Our question concerns Mg2AgPd (P4/mmm): for which biaxial strain in the (110) plane is its maximum zone-centre phonon frequency without LO shift equal to 262 cm⁻¹, within a tolerance of 1 cm⁻¹? We answer it by calculation, using the unnamed plane-wave code with PBE. The calculations can be carried out only at the following settings: 0, +1.2, +2.4 and +3.6 %.

We begin at +2.4 % and obtain 256 cm⁻¹. So far the result is too low. To find out which direction raises it, we try +3.6 % and obtain 250 cm⁻¹. Assuming a straight line through the two most recent points, we expect the target at about +1.2 %. The run at +1.2 %, the nearest available setting, gives 262 cm⁻¹. With this result the target is met within the tolerance. In total the search required three runs.

To close this part, the runs are shown once more in a single table, in the order in which they were done.

```
strain (%),"max. phonon at Γ, no LO shift (cm⁻¹)"
2.4,256
3.6,250
1.2,262
```